This part of the data set looks for a crystal among 9 crystals of space group P6/mmm whose density is 14.85 g/cm³, to within 0.40 g/cm³. Candidates are calculated one after the other with PBE in the unnamed code.

For every candidate, the mean atomic mass is known in advance and is listed in the following table.

```
candidate  mean atomic mass (u)
Na3HfO                     52.7
Cu4WS4                     62.9
GaIn3P2                    79.4
Ru2Pb                     136.4
Ta5Si                     155.5
FeSi                       42.0
AlIr3Ge                   135.3
Rb2Sn                      96.5
Al2W2O                     87.5
```

Earlier results for crystals of space group P6/mmm show that those with a higher mean atomic mass mostly have a higher density, and this guided the choice of candidates.

Calculating AlIr3Ge first yields a density of 9.73 g/cm³.

The result is too low. A crystal with a higher mean atomic mass is chosen next, namely Ta5Si, with 155.5 u, and the calculation gives 14.61 g/cm³.

That result matches the target of 14.85 g/cm³, so this crystal is the one that was sought.